Screening crystals of space group C2/m for a wanted minimum direct gap

The question for this entry: which of 14 crystals of space group C2/m has a minimum direct gap of 2.3 eV, within 0.2 eV? We calculate the minimum direct gap with revPBE in SIESTA, one candidate at a time. We did not relax the structures again here. They come from an earlier relaxation with PBEsol. The candidates and their known mean atomic mass are listed in the table below.

| candidate | mean atomic mass (u) |
|---|---|
| ZrTiO4 | 33.8 |
| Mg2CdO3 | 34.8 |
| MgSiO3 | 20.1 |
| Lu2Si2O7 | 47.1 |
| Sc4InN5 | 36.5 |
| Si5Ge | 35.5 |
| Ga2O3 | 37.5 |
| Pb4TeSe3 | 149.2 |
| Rb2LuYMg8Sb8 | 80.2 |
| Pb5Te3Se2 | 157.7 |
| MgZnO2 | 30.4 |
| MgGeO3 | 29.0 |
| ScAlN2 | 25.0 |
| Sc3AlIn2N6 | 39.6 |

Earlier results tell us that for crystals of space group C2/m, the minimum direct gap is mostly smaller when the mean atomic mass is higher. That guides the choice here.

1. We begin with MgZnO2 and obtain 2.6 eV.
2. That is too high, so next we take a crystal with a higher mean atomic mass: Sc3AlIn2N6, whose mean atomic mass is 39.6 u. It gives 1.4 eV.
3. Drawing a straight line through the last two points, we expect the target near a mean atomic mass of 32.7 u. So we take ZrTiO4 (33.8 u) and get 3.0 eV.
4. Above target, so we go to Ga2O3, whose mean atomic mass is higher at 37.5 u. Result: 2.4 eV.

The result lies within the tolerance, so this crystal is the one we wanted.